# Share of Ge replaced by Si and the volume per atom of Zr3Ge3N8 (C2)

The aim is to find the share of Ge replaced by Si at which the volume per atom of Zr3Ge3N8 (C2) reaches 12.70 Å³, within 0.04 Å³. This is determined by calculations with PET-OMat-S+D3(BJ) in UPET 0.3.1. The setting can take only the values 0, 33.3, 66.7 and 100 %, and no others are available for calculation.

The first run, at 66.7 %, gives 12.13 Å³. This value is too low, and a single run does not show which way to go. A second run is therefore made at 100 %, giving 11.80 Å³. The straight line through the two most recent points crosses the target at about 9 %. A run at 0 %, the nearest available setting, gives 12.70 Å³. This result lies within the tolerance, and the search ended.